Task: find the biaxial strain in the (0001) plane at which the density of Al2AsP (P3m1) reaches 3.10 g/cm³, within 0.01 g/cm³. Calculations use r2SCAN in the unnamed code. Runs are possible at -0.75, 0, +0.75 and +1.5 % only.

At 0 %, the first calculation gives 3.06 g/cm³. It is known that stretching a crystal usually lowers its density. The value is too low, so −0.75 % is the next setting. It gives 3.10 g/cm³. The result is close enough to 3.10 g/cm³. The search ends here, after two runs.